Among 12 crystals that contain gallium, we look for one with a maximum zone-centre phonon frequency without LO shift of 851.2 cm⁻¹ within 20.0 cm⁻¹. The maximum zone-centre phonon frequency without LO shift is calculated for one candidate at a time with HSE06 in the unnamed plane-wave code. Previous calculations give the volume per atom of all candidates. They are shown in the following table.

```
candidate   structure  volume per atom (Å³)
TaNbGa2O8          P2                  10.6
Al4GaIr5       P4/mmm                  13.4
AlGaSe5           I-4                  25.4
Mg2GaAgTe4      I-42m                  32.3
LaGa2        I4_1/amd                  23.9
La3GaO          Pm-3m                  25.0
GaCuO2           R-3m                  11.0
Ga2TeSeS           Cc                  27.9
Hf2GaC       P6_3/mmc                  16.3
Y3GaO           Pm-3m                  20.6
Al4GaN5          R-3m                   8.4
Ga3CuP2Te2      P-4m2                  23.8
```

Earlier results for crystals that contain gallium show that those with a larger volume per atom mostly have a lower maximum zone-centre phonon frequency without LO shift. This guides the choice among the candidates.

For La3GaO, the first candidate, the maximum zone-centre phonon frequency without LO shift is 371.6 cm⁻¹. The result is below the target. A smaller volume per atom is chosen next: Al4GaN5, with 8.4 Å³, which gives 868.5 cm⁻¹. This crystal meets the target within the tolerance. The search is complete.